For 11 crystals of space group I-42d, the question is which one has a minimum direct gap of 6.045 eV, give or take 0.070 eV. The minimum direct gap of each candidate is calculated in turn with HSE06 in VASP 6.6.1. Before these calculations, the crystal structures had been relaxed with PBEsol.

Already available for all candidates is the mean atomic mass, given in this table.

```
candidate  mean atomic mass (u)
MgCdTe2                   97.98
LiTlSe2                   92.32
LiGaSe2                   58.65
SnS2                      60.94
SnSe2                     92.22
MgCdS2                    50.21
CuInS2                    60.62
MgGeAs2                   61.69
MgCdSe2                   73.66
LiPN2                     16.48
ZnCdTe2                  108.25
```

Guided by earlier results for crystals of space group I-42d, the search assumes that a higher mean atomic mass mostly means a smaller minimum direct gap.

1. A first calculation for MgGeAs2 yields a minimum direct gap of 1.504 eV.
2. Too low. The search turns to LiPN2, whose mean atomic mass of 16.48 u is lower, and finds 6.001 eV.

This is the crystal that was looked for, so the search ends here.